We want the biaxial strain in the (100) plane at which TiWO5 (Pmn2_1) has a band gap of 0.890 eV. A deviation of up to 0.020 eV is acceptable. The calculations use PBE in VASP. Only the settings -1.5, -0.75, 0, +0.75 and +1.5 % are open to us.

First run: at −1.5 %, the result is 0.746 eV. The search starts at the edge of the range of settings. That first value is already too low. So every remaining candidate lies on one side. Next comes −0.75 %. The result is 0.878 eV. The target was 0.890 eV. This result lies within the tolerance, so we stop after two runs.